Dependence of the volume per atom of Ge3SnSe4 (Pm) on share of Se replaced by S

Calculations with rev-vdW-DF2 in VASP 6.6.1 are used to find the share of Se replaced by S at which the volume per atom of Ge3SnSe4 (Pm) is 21.741 Å³, within 0.100 Å³. Within the present scheme, calculations are possible exclusively at 0, 12.5, 50, 87.5 and 100 %.

Starting at 50 %, the calculation returns 23.010 Å³. This exceeds the target. To establish which way the value changes, a second run is made at 12.5 %, with the result 24.036 Å³.

From a linear estimate based on the last two runs, the target lies at about 96 %. The next run is therefore made at 100 %, the nearest available setting, and gives 21.717 Å³. This value meets the target of 21.741 Å³ within the tolerance, and no further run is needed.